The goal is to find the biaxial strain in the (001) plane that gives Mo5Ge3 (I4/mcm) a mean nearest-neighbour distance of 2.535 Å, within 0.002 Å. Calculations with PET-MAD-S 1.6 in UPET are used for this. We were limited to runs at -1.6, -0.8, 0, +0.8 and +1.6 %.

The first run, at +1.6 %, gives 2.579 Å. So far the result is too high. Since stretching a crystal usually moves its atoms apart, the next setting should be +0.8 %. The run with +0.8 % gives 2.567 Å.

A straight line through the last two runs reaches the target at about −1.33 %. The nearest available setting is −1.6 %. It gives 2.535 Å. The target of 2.535 Å is met within the tolerance. The search took three runs.